The strain along [11-20] under uniaxial stress giving BN (P6_3/mmc) a band gap of 3.164 eV (within 0.008 eV) is sought. Each run uses LDA in SIESTA. Runs are available only at -2.4, -1.2, 0, +1.2 and +2.4 %.

Initial setting 0 %, result 3.128 eV.

To see which way to go from a value that is too low, run at −1.2 %. It gives 3.158 eV.

The result is close enough to 3.164 eV. Search ends.